The question was which of 11 crystals of space group P4mm has a formation energy of -1.1316 eV/atom, within 0.0600 eV/atom. We calculated the formation energy for one candidate at a time with rev-vdW-DF2 in VASP. Values of mean nearest-neighbour distance for all candidates were available from earlier calculations:

\begin{tabular}{lr}
\hline
candidate & mean nearest-neighbour distance (Å) \\
\hline
Zn3CuGe2O6 & 2.033 \\
MgCu3S4 & 2.349 \\
PbTiO3 & 2.013 \\
CdCuGe2O4 & 2.072 \\
Fe2AsCl & 2.423 \\
MgSn2O3 & 2.116 \\
Zn4Te3Se & 2.658 \\
ZnGeO2 & 2.022 \\
CaZnSn2O4 & 2.156 \\
GePbO2 & 2.150 \\
Mg4Te3Se & 2.770 \\
\hline
\end{tabular}

The choice followed earlier results for crystals of space group P4mm, in which a larger mean nearest-neighbour distance was mostly accompanied by a higher formation energy.

A first calculation for PbTiO3 gave -2.5494 eV/atom. This was too low, so a crystal with a larger mean nearest-neighbour distance came next: Fe2AsCl, whose mean nearest-neighbour distance is 2.423 Å. It gave -0.1114 eV/atom. Since the result was too high, we chose Zn3CuGe2O6, with a smaller mean nearest-neighbour distance (2.033 Å). Its result was -1.0644 eV/atom. The value was above the target. We moved to a smaller mean nearest-neighbour distance and took ZnGeO2 (2.022 Å), which gave -1.1437 eV/atom. ZnGeO2 met the target with -1.1437 eV/atom, after four runs.